Question: at what biaxial strain in the (10-10) plane is the minimum direct gap of TiSi3O8 (P3m1) equal to 3.70 eV, within 0.03 eV? Method: LDA calculations with VASP. The structures used here come from an earlier relaxation with r2SCAN, a different method. The choice is limited to 0, +1.5, +3 and +4.5 %, the only settings at which runs can be made.

At 0 %, the first result is 4.28 eV. The first result, taken at an end of the range, was too high. That leaves settings on one side only, so we go on with +1.5 %, which yields 4.11 eV. Draw a straight line through the last two results: it hits the target near +5.1 %. The nearest setting we can use is +4.5 %, and it gives 3.72 eV. This meets the target within the tolerance, and the search ends.